## Searching among crystals of three elements for a target Young's modulus

We want a crystal with a Young's modulus of 37.4 GPa, within 7.0 GPa, from a list of 11 crystals of three elements. Method: PET-OMat-S, program: UPET, one candidate per run. For a start, here is the mean nearest-neighbour distance of each candidate from earlier calculations.

| candidate | mean nearest-neighbour distance (Å) |
|---|---|
| MgSn3O4 (Amm2) | 2.11 |
| LiMnAs (P4/nmm) | 2.51 |
| Ti3AlRu2 (P4/mmm) | 2.67 |
| TiCrN2 (P-3m1) | 2.08 |
| HgCdTe2 (P-4m2) | 2.88 |
| TiNbAl6 (C2/m) | 2.71 |
| Si4Ge5Sn (I-4) | 2.45 |
| Zn3Ag3Ge2 (Pmm2) | 2.80 |
| Mg3CdGe2 (Pn-3m) | 2.80 |
| GaFe2Co3 (P4/mmm) | 2.46 |
| Ta8Co3Ni (P422) | 2.56 |

For crystals of three elements, past results show mean nearest-neighbour distance and Young's modulus mostly moving in opposite directions: a larger mean nearest-neighbour distance, a lower Young's modulus. That steers the search. First candidate: Mg3CdGe2, with a Young's modulus of 63.6 GPa. The last result is above the target, so the search moves to a larger mean nearest-neighbour distance. HgCdTe2, with 2.88 Å, gives 35.8 GPa. So this crystal is the one the search was after. Done after two runs.